# Locating the biaxial strain in the (001) plane at which IrMoO5 (Amm2) reached the desired volume per atom

We sought the biaxial strain in the (001) plane at which IrMoO5 (Amm2) had a volume per atom of 13.07 Å³, within 0.03 Å³, and answered the question with PET-OMat-S in UPET. Calculations could be performed at -2.4, -1.6, -0.8 and 0 %, and at these settings alone.

The search began at -0.8 %, where the value came out at 13.22 Å³. Because stretching a crystal usually gives it more volume, and the value up to this point was too high, -2.4 % was taken as the next setting. It yielded 12.89 Å³. A linear estimate from the last two runs placed the target near -1.53 %. The run was made at the nearest available setting, -1.6 %, and gave 13.05 Å³. This lay within the tolerance of the target, and the search ended there after three runs.